Candidates for a target volume per atom among crystals that contain lithium

Sought: a crystal, out of 13 crystals that contain lithium, whose volume per atom is within 0.70 Å³ of 27.93 Å³. Method: MACE-MPA-0. Program: MACE 0.3.16. One candidate per run.

Known mean atomic mass of the candidates:

| candidate | structure | mean atomic mass (u) |
|---|---|---|
| LiAuIr2O6 | R3 | 68.4 |
| Li4In2CoCu | R3m | 47.5 |
| NaLiTiCu2Se4 | P-42m | 57.9 |
| Li3TaTe2Se2 | F-43m | 76.9 |
| Li3GaMo2As2O14 | P-1 | 29.8 |
| Li2AlGaO4 | C2/m | 21.8 |
| LiCuAg6O4 | I222 | 65.1 |
| LiTaO3 | R3c | 47.2 |
| LiTi2Se4 | spinel | 59.8 |
| LiRh2Si2 | P4/mbm | 53.8 |
| Li2AuSb | F-43m | 83.2 |
| SrCaLi8B4O12 | P2/m | 16.1 |
| LiGaAsI | R3m | 69.6 |

Among crystals that contain lithium, a higher mean atomic mass mostly goes with a larger volume per atom, according to earlier results. The choice of the next candidate follows this trend. Starting with Li3TaTe2Se2 gives 33.58 Å³. This is too high, so a crystal with a lower mean atomic mass is next: LiTi2Se4, with a mean atomic mass of 59.8 u. It gives 22.14 Å³. The straight line through the two latest results reaches the target near a mean atomic mass of 68.5 u. The nearest candidate left is LiAuIr2O6, at 68.4 u, which gives 11.05 Å³. The result for LiAuIr2O6 moved away from the target, against the rule of thumb. The mean atomic mass is therefore not all that counts. The search continues. Since the result falls short of the target, the search turns to LiGaAsI, whose mean atomic mass is higher, at 69.6 u. Its result is 27.63 Å³. This crystal satisfies the tolerance for the target value 27.93 Å³, which ends the search after four runs.